### Tuning the change in volume per atom of Lu2Si2O7 (C2/m) through the pressure

For Lu2Si2O7 (C2/m), the pressure is varied until the change in volume per atom reaches -7.85 % within 0.40 %, with each run calculated by PBEsol in SIESTA 5.4.2. At settings other than 4, 8, 12 and 16 GPa, no runs could be done.

A first run at 16 GPa results in -10.24 %. With the first run at the limit of the range and its value too low, only the settings on the far side were left to try. 12 GPa came next and gave -7.62 %. The result lies close enough to -7.85 % to count as a match, and the search stopped here. An interpolation between the runs gives about 12.35 GPa as the setting for exactly -7.85 %.